# Selecting a crystal with a prescribed minimum direct gap from crystals that contain silver

Among 9 crystals that contain silver, the aim is to find one whose minimum direct gap equals 1.450 eV to within 0.070 eV. Candidates are calculated one after another with r2SCAN in the unnamed plane-wave code. The table below lists the volume per atom of every candidate, taken from earlier calculations.

```
candidate	structure	volume per atom (Å³)
TlAgS	Pnma	24.3
TaAgO3	cubic perovskite	12.4
AlAgO2	P6_3/mmc	11.0
AlAgS2	P6_3/mmc	19.7
AgP2	P2_1/c	18.9
TlAgTe	Pnma	28.5
TaNbAg2O6	R3	12.2
TlAgSe	Pnma	24.8
AlAgSe2	P6_3/mmc	23.2
```

For crystals that contain silver, earlier results indicate that the volume per atom and the minimum direct gap mostly move in opposite directions: a larger volume per atom tends to accompany a smaller value of minimum direct gap. The choice of candidates follows this.

First, TlAgTe is calculated, giving a minimum direct gap of 0.988 eV.

To raise the value, the next candidate is TlAgSe, with a smaller volume per atom of 24.8 Å³. Its result is 0.921 eV.

The calculation for TlAgSe did not bring the result closer to the target, which shows that factors other than the volume per atom play a part. The search goes on. Because the result is too low, AlAgS2 is calculated next. Its volume per atom of 19.7 Å³ is smaller, and it yields 2.257 eV.

A straight line through the last two results places the target at a volume per atom of about 22.8 Å³. Of the remaining candidates, AlAgSe2 comes closest with 23.2 Å³, and it gives 1.490 eV.

This is the crystal that was looked for, and the search ends.